# Volume per atom among crystals of space group Cm that contain sulfur

We looked for a crystal among 15 crystals of space group Cm that contain sulfur whose volume per atom is 20.8 Å³, with a tolerance of 0.6 Å³. Each candidate was calculated in turn with MACE-MPA-0 in MACE.

The known mean atomic mass values of the candidates are these:

| candidate | mean atomic mass (u) |
|---|---|
| CdHg3Te2SeS | 135.1 |
| Mg2SeS | 39.9 |
| Al3InS6 | 38.8 |
| Cd4HgTe3S2 | 109.7 |
| Cd6SeS5 | 76.1 |
| In2Ge2Te4S | 101.9 |
| MgHgS2 | 72.3 |
| Ta3Se2S2 | 109.3 |
| ZnCd2Se2S | 80.0 |
| MgZn2CdS4 | 49.5 |
| Zn5Cd3S8 | 57.5 |
| CdCuSeSO8 | 34.6 |
| Tl3AsSeS2 | 118.7 |
| Sn4TeSe2S5 | 76.7 |
| Ge2SnTe2S | 91.9 |

For crystals of space group Cm that contain sulfur, a higher mean atomic mass usually goes along with a larger volume per atom, based on earlier results. This helped us choose the next candidate.

We started with CdCuSeSO8, which gives 13.5 Å³.

The result is too low. Sn4TeSe2S5, with a mean atomic mass of 76.7 u, is a candidate with a higher mean atomic mass, and it gives 26.3 Å³.

Drawing a straight line through the two latest results, we expect the target near a mean atomic mass of 58.6 u. The closest remaining candidate is Zn5Cd3S8 at 57.5 u, which gives 22.3 Å³.

Following a straight line through the last two points, the target should be at a mean atomic mass of roughly 50.3 u. MgZn2CdS4 (49.5 u) is the closest remaining candidate, and it gives 22.4 Å³.

The result for MgZn2CdS4 is further from the target than before, which the rule of thumb did not predict. The mean atomic mass is only part of the story, and the search goes on. To bring the value down toward the target, we pick a crystal with a lower mean atomic mass, namely Mg2SeS with 39.9 u. It yields 25.2 Å³.

Against our rule of thumb, Mg2SeS ends up further from the target. This shows that the mean atomic mass is not the only thing that counts, so we continued the search. Since the value exceeds the target, Al3InS6 follows, with a lower mean atomic mass (38.8 u) and a result of 20.6 Å³.

This crystal fits the target of 20.8 Å³, and the search ends after six runs.